**Determination of the share of Ba replaced by Sr required for a given volume per atom of BaTe (rock salt)**

Calculations with PBEsol, carried out in Quantum ESPRESSO 7.5, are used to find the share of Ba replaced by Sr at which BaTe (rock salt) has a volume per atom of 39.0 Å³, to within 0.3 Å³. At settings other than 0, 25, 50, 75 and 100 %, no runs could be done.

The calculation at 100 % serves as a starting point and gives 36.0 Å³. The first run was made at one end of the available range of settings, and its value was too low. Only settings on one side therefore remain, and the next run, at 75 %, gives 37.7 Å³. A straight line through the last two runs reaches the target at about 56 %. The nearest available setting is 50 %, which gives 39.2 Å³. Since this value satisfies the tolerance, the search terminates after three runs.